### The biaxial strain in the (001) plane at which W2MoSi6 (C2/m) reaches a given density

The runs below search for the biaxial strain in the (001) plane that gives W2MoSi6 (C2/m) a density of 8.854 g/cm³, allowing 0.010 g/cm³ either way. They were done with PBEsol in GPAW 26.7.0. Calculations exist at -1, -0.5, 0, +0.5 and +1 %. Settings in between were not run.

At 0 %, the first calculation gives 8.715 g/cm³. So far the value is too low. It is known that stretching a crystal usually lowers its density. This points to -0.5 % as the next setting, and the run there gives 8.787 g/cm³. A linear estimate from the last two runs gives about -0.97 %. The next run is therefore at -1 %, the nearest available setting, and the result is 8.860 g/cm³. Since this falls within the tolerance, the search is complete.

Below, the runs described in this section are gathered in one table, kept in the order in which they were made.

```
strain (%),density (g/cm³)
0,8.715
-0.5,8.787
-1,8.860
```